## Choice of biaxial strain in the (0001) plane for a target strain normal to the plane of NiO2 (P-3m1)

Target: a strain normal to the plane of 0.8 % for NiO2 (P-3m1), within 0.1 %. The biaxial strain in the (0001) plane is varied, and each run is calculated with PET-MAD-S 1.6+D3(BJ) in UPET. Calculations are available only at -1, -0.5, +0.5 and +1 %.

We start at +1 % and obtain -0.9 %.

The value so far is too low. Since a crystal that is stretched in a plane usually gets thinner across it, the next setting is -0.5 %, which gives 0.4 %.

The last two runs, joined by a straight line, point to about -0.96 %. The nearest setting, -1 %, gives 0.8 %.

This lies within the tolerance, and the search is complete.

The table lists every run above in the order carried out.

```
strain (%)  normal strain (%)
1                        -0.9
-0.5                      0.4
-1                        0.8
```